Search over pressure for a target lattice parameter a of RbPbI2Br (Pmmm)

For RbPbI2Br (Pmmm), the question was at which pressure its lattice parameter a would equal 3.89 Å, within 0.04 Å. It was answered with LDA calculations run in VASP. The calculations could be set up only at the following settings: 0, 2, 4 and 8 GPa.

A first run was made at 0 GPa, giving 4.37 Å. The value so far was too high. Since pressure usually shortens the lattice parameters, the next run used 2 GPa, which gave 4.13 Å. From the last two runs, a linear estimate placed the target near 4.0 GPa. The closest setting that could be used was 4 GPa, where the value was 3.97 Å. The last step went the right way but not far enough, so the next run was at 8 GPa, further on. It gave 3.76 Å. Between the adjacent settings 4 GPa and 8 GPa, the result passed through 3.89 Å without either value landing within the tolerance. The recorded best was 4 GPa, with 3.97 Å. On a straight line between the two results, the target would be reached at about 5.5 GPa.